Among 9 crystals of space group Pm, I searched for one whose maximum zone-centre phonon frequency without LO shift is 780.2 cm⁻¹ to within 20.0 cm⁻¹. Each candidate was calculated separately with PET-OMat-S in UPET 0.3.1. The bulk modulus of each candidate is known from earlier calculations and is listed below.

```
candidate    bulk modulus (GPa)
NiOs3Sb3As5               130.1
Ni3Cu2AuSn2               135.2
Ti2CoCu                   140.9
ZnCu3Se3S                  67.5
In2AsP                     52.6
NiCu2PtSi4                133.2
FePt3B4                   241.7
Y3Sc4AlN8                 162.7
Ta2WMoP4                  176.3
```

To choose among the candidates, I rely on earlier results for crystals of space group Pm, which show that those with a higher bulk modulus mostly have a higher maximum zone-centre phonon frequency without LO shift.

I started with Ta2WMoP4 and obtained 404.6 cm⁻¹. The result is below the target. Next came FePt3B4, with a higher bulk modulus of 241.7 GPa, which gave 784.4 cm⁻¹. This is the crystal the search was meant to find, and no further candidates need checking.